At which biaxial strain in its plane does the film height of TiSnSe4 (single layer) come to 3.16 Å, within 0.01 Å? I answered this with PET-OMAD-S calculations in UPET. The available settings are -1.5, -0.75, 0, +0.75 and +1.5 %. No runs are possible between or beyond these values.

My first run was at 0 %. It gave 3.13 Å. The result lies below the target, but one run says nothing about the direction, so I added a run at -1.5 %. That gave 3.18 Å. Following a straight line through the last two runs leads to about -0.90 %. The nearest available setting, -0.75 %, gave 3.16 Å. Since this lies within the tolerance, no further runs were needed. The search took three runs in total.